Candidates from crystals of space group R3m with a target bulk modulus

Which of 13 crystals of space group R3m has a bulk modulus of 56 GPa, within 6 GPa? The bulk modulus is calculated for one candidate at a time with PET-MAD-S 1.6 in UPET. Candidates and their volume per atom, from prior calculations:

```
candidate   volume per atom (Å³)
Ge5Sn4C                     25.7
TiWSiC                      12.9
Al4SiC2                     13.7
HgCdSe2                     29.3
Li2MgGe2Sn                  21.1
GaIn3Sb3P                   30.9
Ga3In2N5                    13.0
Ga4InAsP4                   21.8
MoGeC2                      12.5
Si9Ge5                      21.0
Y2ScAlN4                    12.2
CdZnS2                      22.4
CaSnNCl                     21.5
```

Earlier results for crystals of space group R3m show that those with a larger volume per atom mostly have a lower bulk modulus. This guides the choice. The search starts with CdZnS2, which gives 65 GPa. Since the value is above the target, a candidate with a larger volume per atom follows: Ge5Sn4C, at 25.7 Å³. Result: 55 GPa. This is the crystal sought, and the search ends.